Calculations with PBEsol in Quantum ESPRESSO determine the share of Al replaced by Ga at which the band gap of ScAlO3 (R32) comes to 4.24 eV, within 0.03 eV. Settings other than 0, 25, 50, 75 and 100 % are not available.

The search begins at 0 %, giving 4.38 eV.

With the first run at an extreme setting giving too high a value, the search can continue on one side only. It continues with 25 %, which gives 4.33 eV.

A linear estimate from the last two runs puts the target near 70 %. The closest setting available is 75 %, which gives 3.99 eV.

The target lies between the results at 25 % and 75 %, so the next run is at 50 %, between them. It gives 4.23 eV.

The target 4.24 eV is met within the tolerance, which ends the search after four runs.